I search for the biaxial strain in the (11-20) plane that gives NbN (NiAs type) a mean nearest-neighbour distance of 2.218 Å (tolerance 0.001 Å), calculating with r2SCAN in VASP. The settings available to me are -0.5, 0, +0.5 and +1 %, and no others.

Run 1, at 0 %, gives 2.210 Å. The last result is too low, and stretching a crystal usually moves its atoms apart. I therefore chose +1 % as the next setting. Result: 2.218 Å. The result matches the target of 2.218 Å closely enough, so I end the search.